Among 10 point defects in crystals that contain zinc, we seek one with a maximum gap near the Fermi level of 5.610 eV, allowing a deviation of 0.100 eV. Each candidate is calculated separately with HISS, using the unnamed code.

Earlier calculations give the distance to the site's neighbours of each candidate, and these values are listed in the following table.

| candidate | crystal structure | defect | mean distance to neighbours (Å) |
|---|---|---|---|
| Zn3Cd2Se4S | R3m | Mg-doped, cell of 40 atoms | 2.481 |
| Zn3Hg2Se5 | R3m | Cd-doped, cell of 30 atoms | 2.639 |
| Cu2ZnSnS4 | I-42m | Se-doped, cell of 32 atoms | 2.643 |
| Cu2ZnSnSe4 | I-42m | Nb-doped, cell of 40 atoms | 2.477 |
| ZnSnAs2 | I-42d | Si-doped, cell of 32 atoms | 2.386 |
| ZnGeAs2 | I-42d | Sn-doped, cell of 32 atoms | 2.566 |
| ZnAl2O4 | spinel | Se-doped, cell of 28 atoms | 2.297 |
| Zn2Sn2SbAs3 | C2 | Cd-doped, cell of 32 atoms | 2.650 |
| ZnGeO3 | Pnma | S-doped, cell of 40 atoms | 2.222 |
| TiZnO3 | R-3 | 25% Cd | 2.275 |

Among point defects in crystals that contain zinc, earlier results indicate that a larger distance to the site's neighbours mostly goes with a smaller maximum gap near the Fermi level, so the search was steered by the distance to the site's neighbours of each candidate.

The search starts with Se-doped Cu2ZnSnS4, whose maximum gap near the Fermi level comes out at 1.909 eV. To bring the value up, the search turns to TiZnO3 with 25% Cd, which has a smaller distance to the site's neighbours of 2.275 Å. Its result is 5.603 eV. This crystal is the one that was looked for, and the search stopped here.